Using SevenNet with SevenNet-0, 10 crystals that contain aluminium are screened one at a time for a longitudinal speed of sound of 7.86 km/s, within 0.10 km/s. Known values of the mean nearest-neighbour distance, from earlier calculations, are as follows.

```
candidate,mean nearest-neighbour distance (Å)
AlInS3 (P6_3/mmc),2.4415
AlB4Sb4N (R3m),2.0757
TaAl12 (Im-3),2.7694
AlGaO3 (R3m),1.9078
LaScAl2O6 (P-3m1),1.9471
Zn2Al3GaO8 (R-3m),1.9471
Al2CuAg (Cm),2.6086
Na2LiAlF6 (Fm-3m),2.0189
Al3CoIr2 (C2/m),2.5336
La2AlInO6 (R-3),2.0522
```

Guided by earlier results for crystals that contain aluminium, where a larger mean nearest-neighbour distance mostly came with a lower longitudinal speed of sound, the search picks candidates accordingly.

A first calculation for Na2LiAlF6 returns 5.77 km/s. Next, AlGaO3, picked for its smaller mean nearest-neighbour distance of 1.9078 Å because the last value was too low. It returns 7.83 km/s. That matches the target of 7.86 km/s, and the search ends after two runs.